Matching a wanted formation energy within crystals that contain nitrogen

Which of these 8 crystals that contain nitrogen has a formation energy of −0.9686 eV/atom, within 0.0500 eV/atom? We calculate the formation energy one candidate at a time with PET-OMat-S in UPET. The table shows the mean nearest-neighbour distance of every candidate, taken from earlier calculations.

```
candidate,structure,mean nearest-neighbour distance (Å)
Li12WMoN8,P-4m2,1.976
HfSiN,Cmmm,2.127
InB3N4,P-6m2,1.621
ZrHf3N2,Cc,2.237
SrVN2,P2_1/c,2.027
Nb7MoN8,P2/m,2.180
Sc3AlInN5,Imm2,2.190
AlGa2InAs2N2,P3m1,2.173
```

In earlier results for crystals that contain nitrogen, the formation energy was mostly lower where the mean nearest-neighbour distance was larger. This tells us which candidate to try next.

We start with ZrHf3N2: −1.3061 eV/atom. That is too low, so the next pick has a smaller mean nearest-neighbour distance: AlGa2InAs2N2, at 2.173 Å. It gives −0.0388 eV/atom. Fit a straight line to the last two results and the target falls at a mean nearest-neighbour distance of roughly 2.220 Å. We take Sc3AlInN5, with 2.190 Å, and get −1.2892 eV/atom. The result falls short, so we pick Nb7MoN8, whose mean nearest-neighbour distance is smaller at 2.180 Å. We get −0.8214 eV/atom. Look at the interval first. The rule and the results put the wanted mean nearest-neighbour distance between 2.180 Å and 2.190 Å. Then look at what is still untried: none of it lands in that interval. That leaves Nb7MoN8 as the closest result, at −0.8214 eV/atom, after four runs.